## Screening crystals of space group Cm by minimum direct gap

Here the task is to find, among 14 crystals of space group Cm, a crystal whose minimum direct gap is 4.59 eV, with a tolerance of 0.10 eV. Each candidate is calculated separately with r2SCAN, running VASP. For the structures I relied on a prior relaxation with PBEsol, a separate method from the one behind these numbers.

I already know the mean atomic mass of all candidates. Here it is:

```
candidate     mean atomic mass (u)
ScInN2                        46.9
Y2Al3BN6                      29.5
Al3In2Sb2P3                   64.7
Ge2SnTe2Se                    99.7
SiGeN2O                       28.9
Cd5PbSe3S3                    91.9
Sc2InBN4                      33.9
YAl3In2N6                     40.3
Al3Ga2Sb2As3                  68.9
Mg2CdGe3O6                    39.6
Mg2CdHgTe4                   109.0
Y3AlO6                        39.0
Zn2CdHgS4                     71.5
ScAl3N4                       22.7
```

I rely on a pattern seen earlier for crystals of space group Cm: those with a higher mean atomic mass mostly show a smaller minimum direct gap.

My first choice is Mg2CdGe3O6, with a result of 1.88 eV. Since the value lies below the target, I choose a crystal with a lower mean atomic mass. This is SiGeN2O (28.9 u), which gives 4.53 eV. The result lies within the tolerance of the target, which makes this the crystal I wanted.